# How the strain along [001] under uniaxial stress can bring FeSb2 (I4/mcm) to a wanted transverse strain

In this section I look for the strain along [001] under uniaxial stress that brings the transverse strain of FeSb2 (I4/mcm) to 0.13 %, within 0.02 %, with calculations done in the unnamed plane-wave code at the PBEsol level. Only the settings -1, -0.5, +0.5 and +1 % were available for the runs.

At -1 %, the first calculation gives 0.26 %.
Physics gives a clear hint here: a crystal that is stretched in one direction usually shrinks across it. With the value too high, the next setting to try was +0.5 %, and it produced -0.09 %.
The last two runs give a straight line that meets the target at roughly -0.44 %, and the run at the closest available setting, -0.5 %, gives 0.13 %.
This meets the target of 0.13 % within the tolerance, which brought the search to an end.